Finding a suitable band gap among films with (100) faces

The aim is to find, among 10 films with (100) faces, a crystal with a band gap of 2.0 eV, allowing 0.1 eV. Calculations with r2SCAN in VASP are done for one candidate after another. Earlier calculations give the mean nearest-neighbour distance of each candidate, as listed in the following table.

\begin{tabular}{lrrr}
\hline
candidate & crystal structure & film & mean nearest-neighbour distance (Å) \\
\hline
Mg2Ge3O8(100) & C2/m & 14.6 Å & 1.89 \\
Al2PN(100) & P-4m2 & 5.3 Å & 2.02 \\
PbO2(100) & rutile & 5.0 Å & 2.13 \\
Zr2HfTi3N6(100) & C2/m & 14.0 Å & 2.12 \\
Nb2Mo3(100) & C2/m & 12.9 Å & 2.65 \\
NbSi2BiO8(100) & I-4m2 & 10.2 Å & 1.72 \\
AlWMo(100) & I4mm & 6.5 Å & 2.55 \\
CaLaAlO4(100) & I4mm & 9.3 Å & 2.02 \\
InCd2CuS4(100) & I-42m & 11.3 Å & 2.39 \\
ZrSiSe(100) & P4/nmm & 3.6 Å & 2.54 \\
\hline
\end{tabular}

Earlier results for films with (100) faces show that those with a larger mean nearest-neighbour distance mostly have a smaller band gap. This trend guides the choice among the candidates.

Starting with AlWMo(100), we obtain a band gap of 0.0 eV. Being below the target, this result leads us to Zr2HfTi3N6(100), which has a smaller mean nearest-neighbour distance of 2.12 Å. The calculation returns 0.0 eV. That falls short of the target, which points to a smaller mean nearest-neighbour distance. The next candidate is NbSi2BiO8(100) (1.72 Å), and it yields 2.0 eV. The search thus ends with this crystal, which matches the target of 2.0 eV within the tolerance. In total it took three runs.